The target is a lattice parameter a of 7.064 Å ± 0.002 Å for Ga2TeS2 (I4_1md). The required share of Ga replaced by Al is found from PBEsol runs in the unnamed code. The accessible settings are restricted to 0, 25, 50, 75 and 100 %.

A first calculation at 75 % yields 7.041 Å. Since the result is too low and a single run fixes no direction, 100 % is tried next and gives 7.032 Å. The linear estimate is about 11 %. Its nearest available setting, 0 %, returns 7.065 Å. The result lies within tolerance, so the search stops after three runs.